The volume per atom of CeO2 (fluorite) as a function of biaxial strain in the (001) plane

I looked for the biaxial strain in the (001) plane at which CeO2 (fluorite) has a volume per atom of 13.090 Å³, allowing 0.040 Å³ either way, and used PBEsol in VASP 6.6.1 for every run. Runs can be done at -2, -1, 0, +1 and +2 % and at no other setting.

I began with a run at −2 % and got 12.750 Å³. The current value is too low. Stretching a crystal usually gives it more volume, so I chose −1 % as the next setting. It gave 12.926 Å³. The last two runs put the target at about −0.1 % on a straight line. At 0 %, the nearest available setting, I got 13.106 Å³. Since this lies within the tolerance, no further runs were needed. The search took three runs in total.

The runs described above appear in the table below, earliest first.

```
strain (%)	volume per atom (Å³)
-2	12.750
-1	12.926
0	13.106
```